Which of 10 crystals of space group Cm reaches an effective electron mass of 2.24 mₑ, within 0.03 mₑ? Each candidate is calculated in turn with r2SCAN in VASP. Earlier calculations supply the minimum direct gap of the candidates, which the table below collects.

```
candidate    minimum direct gap (eV)
CaZn3O4                          1.8
MgZnCd2Se4                       1.6
Sn2Pb3Se4S                       0.3
LiZrTiBiO6                       3.5
Nb2SnPb3O9                       1.8
BaMgBr2F2                        4.7
Al5GaP4N2                        0.7
Y2Sc3Al3N8                       1.6
Al4Ga2Sb5As                      0.8
Zn4Cd2Te3S3                      1.0
```

Among crystals of space group Cm, a larger minimum direct gap has mostly come with a larger effective electron mass in earlier results, which guides the selection. The calculation for Al4Ga2Sb5As, taken first, yields 0.20 mₑ. The result is too low, which points to a larger minimum direct gap. The next candidate is therefore LiZrTiBiO6, with a minimum direct gap of 3.5 eV, and it gives 2.22 mₑ. This crystal is therefore the one sought, found after two runs.